**A search through films that contain fluorine for a given ionisation energy**

Which of 14 films that contain fluorine has an ionisation energy of 7.150 eV, within 0.200 eV? To find out, the ionisation energy is calculated with HSE06@PBE in GPAW, one candidate at a time. All values refer to crystal structures that were relaxed beforehand with PBEsol. Earlier calculations already provide the band gap of each candidate, listed in the table below.

| candidate | crystal structure | film | band gap (eV) |
|---|---|---|---|
| LaAgF4(11-20) | R-3m | 6.2 Å | 4.713 |
| LiAuF6(10-10) | R-3 | 5.8 Å | 2.876 |
| LuF3(10-10) | P-3m1 | 13.2 Å | 9.908 |
| RbF(001) | rock salt | 11.2 Å | 6.778 |
| Li3Al3H2F10(110) | – | 9 Å, H at the surface | 7.125 |
| ZrSiN2F2(010) | Fdd2 | 9.8 Å | 4.229 |
| NaF(001) | rock salt | 9.3 Å | 7.727 |
| SnF2(111) | fluorite | 16.7 Å | 4.170 |
| SrZnNF(100) | P4/nmm | 5.5 Å | 1.736 |
| ZnPbPF(100) | P4/nmm | 7.9 Å | 1.796 |
| KLuF4(11-20) | R-3m | 5.8 Å | 8.811 |
| Li3Al3Br2F10(110) | – | 9 Å, Br at the surface | 5.858 |
| KYF4(11-20) | R-3m | 7.9 Å | 8.500 |
| Na2HF(110) | P4/mmm | 7.0 Å | 4.601 |

In earlier calculations on films that contain fluorine, a larger band gap has mostly been accompanied by a higher ionisation energy, which gives the search a sensible direction.

For Na2HF(110), the first crystal tried, the result is 5.296 eV. The value lies below the target. A larger band gap is needed, and Li3Al3H2F10(110), with 7.125 eV, gives 8.641 eV. Drawing a straight line through the two latest results suggests a band gap of roughly 6.000 eV. The nearest remaining candidate is Li3Al3Br2F10(110), at 5.858 eV, which yields 8.245 eV. Since the value is above the target, the search moves to a crystal with a smaller band gap, namely LaAgF4(11-20) (4.713 eV), which gives 7.080 eV. The result sits close enough to the target to settle the matter, and the search ends with this crystal after four runs.